# Finding the biaxial strain in the (100) plane that gives MgZn3O4 (I-42m) a chosen volume per atom

The question here is at which biaxial strain in the (100) plane the volume per atom of MgZn3O4 (I-42m) reaches 11.733 Å³, within 0.020 Å³. We answer it with r2SCAN calculations in the unnamed code. The list of possible settings is short: -3, -1.5, 0, +1.5 and +3 %. Nothing outside that list can be run.

First we try +3 %. The result is 11.908 Å³.

The result is too high. It helps to recall that stretching a crystal usually gives it more volume. Following that, we try +1.5 %, which gives 11.866 Å³.

A straight line through the last two runs reaches the target at about -3.2 %. The nearest setting we can use is -3 %, and it gives 11.579 Å³.

Putting a straight line through the last two results puts the target at roughly -0.6 %. The closest setting is 0 %, and there we get 11.795 Å³.

If we draw a straight line through the last two points, it hits the target near -0.9 %. So we run at -1.5 %, the closest available setting, and get 11.698 Å³.

There is no setting left to try. Between -1.5 % and 0 %, which are neighbours, the result passes 11.733 Å³, but both runs fall outside the tolerance. We report -1.5 % as the closest, with 11.698 Å³, and note that a straight line between the two results gives about -1.0 %.